To find which of 9 crystals of space group Cmc2_1 that contain phosphorus reaches a minimum optical phonon frequency of 95 cm⁻¹ to within 6 cm⁻¹, candidates were calculated in turn using PBEsol as implemented in the unnamed plane-wave code. The table below lists the candidates together with their mean nearest-neighbour distance, taken from earlier calculations.

| candidate | mean nearest-neighbour distance (Å) |
|---|---|
| Li2PNO2 | 1.701 |
| WP2 | 2.265 |
| Sr2ZnAsP | 2.700 |
| Al3P2N | 2.067 |
| Mg2PN3 | 1.784 |
| Zn2PN3 | 1.757 |
| MoP2 | 2.264 |
| Ga3PN2 | 2.029 |
| In3As2P | 2.576 |

The choice was guided by earlier results for crystals of space group Cmc2_1 that contain phosphorus, in which a larger mean nearest-neighbour distance usually accompanied a lower minimum optical phonon frequency. Starting with Mg2PN3, the calculation gives a minimum optical phonon frequency of 230 cm⁻¹. The result lies above the target, and the search moves to a larger mean nearest-neighbour distance. For In3As2P (2.576 Å) the calculation yields 41 cm⁻¹. A linear estimate from the two latest results places the target near a mean nearest-neighbour distance of 2.350 Å. The nearest remaining crystal is WP2 (2.265 Å), which yields 164 cm⁻¹. The search ended without a match. Taken together, the results and the rule that guided the search place the sought crystal at a mean nearest-neighbour distance between 2.265 Å and 2.576 Å, yet none of the remaining candidates falls within that interval. The closest value obtained was that of In3As2P, at 41 cm⁻¹.